Which of 16 crystals of space group R3 has a bulk modulus of 82.9 GPa, within 3.0 GPa? The bulk modulus is calculated with LDA in VASP 6.6.1, one candidate at a time.

The volume per atom of each candidate is known from earlier calculations and is listed below.

```json
[
  {"candidate": "LaScAlBiO6", "volume per atom (Å³)": 11.7},
  {"candidate": "Li2TaSbO6", "volume per atom (Å³)": 10.2},
  {"candidate": "Na2TaNbO6", "volume per atom (Å³)": 11.5},
  {"candidate": "Al3InO6", "volume per atom (Å³)": 9.3},
  {"candidate": "LuAl2GaO6", "volume per atom (Å³)": 9.7},
  {"candidate": "MgZnSi2O6", "volume per atom (Å³)": 8.7},
  {"candidate": "MgZnGe2O6", "volume per atom (Å³)": 9.6},
  {"candidate": "ScIn3O6", "volume per atom (Å³)": 12.2},
  {"candidate": "AlGaIn2O6", "volume per atom (Å³)": 10.6},
  {"candidate": "AlIn3O6", "volume per atom (Å³)": 11.3},
  {"candidate": "SnPbBi2O6", "volume per atom (Å³)": 15.1},
  {"candidate": "MgZnSn2O6", "volume per atom (Å³)": 11.1},
  {"candidate": "Mg2SiGeO6", "volume per atom (Å³)": 9.1},
  {"candidate": "YSc2InO6", "volume per atom (Å³)": 12.1},
  {"candidate": "ZnCdSn2O6", "volume per atom (Å³)": 11.8},
  {"candidate": "MgHf2ZnO6", "volume per atom (Å³)": 11.1}
]
```

The search is guided by a trend seen in earlier results for crystals of space group R3: where the volume per atom is larger, the bulk modulus is mostly lower.

For the first candidate, ScIn3O6, the bulk modulus comes out as 185.4 GPa. Too high, so the search moves to a larger volume per atom. The choice is SnPbBi2O6, with 15.1 Å³, which gives 83.4 GPa. This crystal meets the target of 82.9 GPa within the tolerance and is the one that was looked for.